For HfTa2VO8 (C222), the question is what pressure gives a change in volume per atom of -1.72 %, within 0.30 %. Runs at different settings were calculated in VASP with PBEsol. It should be kept in mind that runs are possible only at 3, 6, 9 and 12 GPa.

Starting at 12 GPa, the calculated value is -8.86 %. Since the first result was too low and it came from the setting at the very end of the range, the search had to move in the only direction left. This led to 9 GPa, which gave -6.51 %. Drawing a straight line through the last two results puts the target at about 2.9 GPa. The closest available setting is 3 GPa, and there the value is -1.92 %. This result is close enough to the target of -1.72 %, and the search stops after three runs.